The question is at which pressure the lattice parameter a of ZrTi2MoN4 (R3m) reaches 3.064 Å, within 0.001 Å. I answered it with PBE calculations in VASP. We can run the calculations at 0, 1.5, 3 and 4.5 GPa and at no other setting.

A first calculation at 0 GPa returns 3.081 Å.
So far the value is too high. The next setting follows from the fact that pressure usually shortens the lattice parameters, which points to 1.5 GPa. Its result is 3.075 Å.
A straight line through the last two runs reaches the target at about 4.3 GPa. The nearest available setting is 4.5 GPa, which gives 3.064 Å.
The value is acceptably close to 3.064 Å, so no further runs are needed.